A search is made among 10 crystals of space group R-3m for an elastic constant C33 of 353.0 GPa, within 10.0 GPa. One candidate at a time is calculated, with PET-OMat-S in UPET 0.3.1.

Earlier calculations give the following values of mean nearest-neighbour distance for the candidates.

```
candidate	mean nearest-neighbour distance (Å)
Sc7AlN8	2.23
Ca3Mn2O8	1.84
Co3RuSi8	2.32
In2SeN	2.57
Zr2Ta3	2.91
Ga2TeS	2.77
Li6LaSc	2.93
Al4Te3	2.90
MnFe2Co	2.45
Hf2PN	2.38
```

Earlier results for crystals of space group R-3m show that those with a larger mean nearest-neighbour distance mostly have a lower elastic constant C33. This was used to guide the choice.

First candidate: Sc7AlN8. Result: 426.6 GPa. Since the last value exceeds the target, a candidate with a larger mean nearest-neighbour distance is chosen. MnFe2Co (2.45 Å) gives 350.0 GPa. The crystal sought has been found.